### Reaching a target volume per atom for MnFe3Pd2Pt2 (P4mm) by adjusting the strain along [001] under uniaxial stress

In this example we search for a value of the strain along [001] under uniaxial stress. At that value, the volume per atom of MnFe3Pd2Pt2 (P4mm) should be 14.096 Å³, give or take 0.004 Å³. We use PBE in VASP for every run. Keep in mind that only a few settings are available. They are -3.6, -2.4, -1.2 and 0 %.

At 0 %, the first calculation yields 14.168 Å³. The current value is too high. Here the physics helps, since stretching a crystal usually gives it more volume. The next setting is therefore -1.2 %. It gives 14.125 Å³.

From the last two runs, a linear estimate gives about -2.0 %. The nearest available setting is -2.4 %. It yields 14.094 Å³. The target is reached at -2.4 %. The calculated value there is 14.094 Å³. We used three runs in total.